We search 12 films with (11-20) faces that contain tellurium for an ionisation energy of 5.29 eV, within 0.04 eV. Each candidate needs its own calculation. These use PBEsol in VASP 6.6.1. Earlier calculations give the band gap of every candidate. These values are listed below.

```
candidate	crystal structure	film	band gap (eV)
Mg3TeSeS(11-20)	P3m1	8.5 Å	2.31
Cd2Hg2Te3Se(11-20)	P3m1	11.3 Å	0.82
YCuTe2(11-20)	P3m1	6.4 Å	0.62
Hg2TeS(11-20)	P3m1	4.4 Å	1.57
SnPb4Te4Se(11-20)	R3m	6.8 Å	0.43
SnPb4Te3S2(11-20)	R-3m	8.8 Å	0.89
InAuTe2(11-20)	P3m1	4.5 Å	1.44
Zn4CdTe2Se3(11-20)	R3m	8.3 Å	1.65
Zn3Hg2TeS4(11-20)	–	8 Å, Te at the surface	1.52
HgCdTe2(11-20)	P3m1	9.2 Å	1.17
ZnSnTeSe(11-20)	R3m	4.1 Å	1.48
Cd2TeSe(11-20)	P3m1	6.7 Å	1.71
```

We know something about films with (11-20) faces that contain tellurium from earlier results. Their band gap and ionisation energy mostly rise together. So a candidate with a larger band gap likely has a higher ionisation energy.

The first candidate is Zn3Hg2TeS4(11-20). Its ionisation energy comes out as 5.52 eV. The result is above the target. The next candidate should have a smaller band gap. We take HgCdTe2(11-20), whose band gap is 1.17 eV. It gives 5.21 eV. The last two results give a linear estimate. The target should lie at a band gap of about 1.26 eV. Among those left, InAuTe2(11-20) is closest at 1.44 eV. It yields 5.31 eV. The value agrees with 5.29 eV within the tolerance. So this crystal is the one we wanted.